**Crystals that contain oxygen and the search for a wanted mean nearest-neighbour distance**

We look among 13 crystals that contain oxygen for one whose mean nearest-neighbour distance equals 2.1305 Å to within 0.0200 Å. Each candidate in turn receives a B3PW91 calculation in VASP. Before any calculation, we have the mean atomic mass of every candidate, as follows.

| candidate | mean atomic mass (u) |
|---|---|
| HfSiO4 (I4_1/amd) | 45.10 |
| SrO (rock salt) | 51.81 |
| AlIn3O4 (Amm2) | 54.43 |
| YAgO2 (R-3m) | 57.19 |
| SiPbO3 (cubic perovskite) | 56.66 |
| SrO (zinc blende) | 51.81 |
| LaSO (Cmce) | 62.32 |
| Al3InO4 (Amm2) | 32.47 |
| ScAgO2 (R-3m) | 46.21 |
| BaSiO3 (cubic perovskite) | 42.68 |
| AlO (I4/mmm) | 21.49 |
| InO (I4/mmm) | 65.41 |
| SrSiO3 (cubic perovskite) | 32.74 |

Among crystals that contain oxygen, a higher mean atomic mass mostly goes with a larger mean nearest-neighbour distance, as earlier results show. The search uses this relation to choose its candidates.

1. The first candidate is AlO, and its mean nearest-neighbour distance comes out as 1.9190 Å.
2. Since the result falls short of the target, the next candidate has a higher mean atomic mass. We take SrSiO3 (32.74 u) and find 1.9832 Å.
3. A straight line through the last two results puts the target at a mean atomic mass of about 58.55 u. Among the remaining candidates, YAgO2 comes nearest (57.19 u), and it gives 2.1179 Å.

Here the result agrees with the target of 2.1305 Å, which identifies this crystal as the one sought.